## A search through crystals of space group P-4m2 for a specific elastic constant C33

The question is which of 11 crystals of space group P-4m2 has an elastic constant C33 of 96.52 GPa, within 10.00 GPa. The elastic constant C33 is calculated with MACE-MPA-0 in MACE, one candidate at a time. Here are the volumes per atom of the candidates, taken from calculations done before:

```
candidate    volume per atom (Å³)
Ni3Cu3Sb2                  13.726
CrFeNi3Pt3                 13.286
CdHgTeS                    31.558
Nb2Co3Ir3                  13.816
Zn3CdTe2O2                 20.505
Cr3Ga2Fe3C2                11.204
Mg2Co3Pd3C2                12.309
ZnBeS2                     17.204
GaAu2Sn2Sb                 24.970
HfTiS4                     19.207
Li2VSe2                    21.370
```

Looking at earlier results for crystals of space group P-4m2, the ones with a larger volume per atom mostly show a lower elastic constant C33, so the volume per atom serves as a guide in the choice.

Starting with Cr3Ga2Fe3C2, the result is 306.44 GPa. To bring the value down, the next candidate needs a larger volume per atom. That is Li2VSe2, with 21.370 Å³, which gives 44.95 GPa. The linear estimate through the last two runs is a volume per atom near 19.365 Å³. The best match left is HfTiS4, with 19.207 Å³, giving 112.19 GPa. A linear estimate from the last two results suggests a volume per atom of about 19.711 Å³. Among those left, Zn3CdTe2O2 is closest with 20.505 Å³. Its result is 88.07 GPa. So this crystal is the one, found after four runs.